### Search for a formation energy target among crystals that contain zirconium

This section searches 11 crystals that contain zirconium for a formation energy of -3.10 eV/atom within 0.10 eV/atom, calculating one candidate after another with PBE in Quantum ESPRESSO 7.5.

Values of mean atomic mass, already known for all candidates, are as follows.

| candidate | mean atomic mass (u) |
|---|---|
| ZrHfCO (P3m1) | 74.4 |
| Sr4ZrHfO8 (P2/m) | 53.4 |
| ZrHfSi2 (P2_1/m) | 81.5 |
| SrZr2PbO6 (P4/mmm) | 57.3 |
| ZrTi4N5 (R-3m) | 35.3 |
| Zr10Al3Sn3 (P-62m) | 84.3 |
| Zr3Hf2N5 (R-3m) | 70.1 |
| ZrSO (P2_13) | 46.4 |
| Zr2TiSiO8 (I-4) | 32.2 |
| Zr2HfTiSi4 (Pmm2) | 65.1 |
| Zr2FeSe2S2 (Cm) | 65.8 |

Earlier results for crystals that contain zirconium show that those with a higher mean atomic mass mostly have a higher formation energy. This guides the choice of the next candidate.

The first candidate is SrZr2PbO6, with a formation energy of -2.81 eV/atom.

Too high. Next: Sr4ZrHfO8, with a lower mean atomic mass (53.4 u). Result: -3.14 eV/atom.

With this result the crystal matches the target of -3.10 eV/atom within the tolerance, and the search stops.